Calculations with MACE-MPA-0 in MACE 0.3.16 are used to find, among 12 crystals that contain germanium, one whose bulk modulus equals 66.19 GPa within 6.00 GPa. One candidate is calculated at a time.

The volume per atom of each candidate is known from earlier calculations and is listed below.

| candidate | structure | volume per atom (Å³) |
|---|---|---|
| YMn6Si2Ge2Sn2 | P6/mmm | 15.4 |
| Mn3MoGe4 | R3 | 14.2 |
| TiGe3N4O2 | P1 | 14.7 |
| Na2Ga2Si3GeO12 | P1 | 11.2 |
| GeO | rock salt | 13.7 |
| Ru6Si2Ge | P-62m | 13.9 |
| Si3GeSn4O16 | Immm | 10.4 |
| Ge3Sn3N8 | Imm2 | 11.9 |
| SiGePb2O8 | Pm | 11.7 |
| Co7PtSiGe7 | Cm | 13.5 |
| SiGe8Sn3 | P31m | 26.0 |
| Ni2PdPtGe4 | Pm | 15.3 |

Earlier results for crystals that contain germanium show that those with a larger volume per atom mostly have a lower bulk modulus. This guides the choice of the next candidate.

For Ru6Si2Ge, the first crystal calculated, the bulk modulus is 252.85 GPa. As the result exceeds the target, the next candidate should have a larger volume per atom. SiGe8Sn3, with 26.0 Å³, yields 62.23 GPa. With this result the target of 66.19 GPa is met within the tolerance, and this crystal is therefore the answer.